## Picking a crystal from crystals of two elements by its volume per atom

In this example we had 10 crystals of two elements and wanted to find one with a volume per atom of 8.1 Å³, within 0.9 Å³. We calculated the volume per atom with r2SCAN in VASP, one candidate at a time. The mean atomic mass of each candidate was known beforehand and is listed below.

<table>
<tr><th>candidate</th><th>mean atomic mass (u)</th></tr>
<tr><td>Ta2C (R-3m)</td><td>124.64</td></tr>
<tr><td>PbTe (CsCl type)</td><td>167.40</td></tr>
<tr><td>AlRu (rock salt)</td><td>64.03</td></tr>
<tr><td>SiN (wurtzite)</td><td>21.05</td></tr>
<tr><td>B6P (R-3m)</td><td>13.69</td></tr>
<tr><td>CdTe (P6_3/mmc)</td><td>120.00</td></tr>
<tr><td>GaN (Fmm2)</td><td>41.87</td></tr>
<tr><td>AuSb2 (fluorite)</td><td>146.83</td></tr>
<tr><td>Ti3O5 (C2/m)</td><td>27.95</td></tr>
<tr><td>SiO2 (P3_121)</td><td>20.03</td></tr>
</table>

Among crystals of two elements, a higher mean atomic mass had mostly gone together with a larger volume per atom in earlier results. This pattern helped us decide which candidate to try.

We started with AuSb2. Its volume per atom was 26.6 Å³. Since the value was too high, the next candidate needed a lower mean atomic mass. We took Ti3O5 (27.95 u), which gave 10.9 Å³. The result was above the target. We therefore picked B6P, with a lower mean atomic mass of 13.69 u, and got 8.7 Å³. The value lay within the tolerance, so this crystal was the one, and the search was complete after three runs.